The task is to find the biaxial strain in the (0001) plane at which the Fermi velocity of WN (WC type) reaches 7.085 ×10⁵ m/s, within 0.020 ×10⁵ m/s. Calculations with LDA in SIESTA answer this. Calculations are available only at 0, +1, +2 and +3 %.

At 0 %, the first run gives 7.378 ×10⁵ m/s. The first run used an extreme setting. Its value was too high. Only settings on one side remain. The next run uses +2 %. It gives 7.244 ×10⁵ m/s. The last step brought the value closer but not close enough. The search continues to +3 %. The result is 7.072 ×10⁵ m/s. This value is close enough to the target. The search is complete.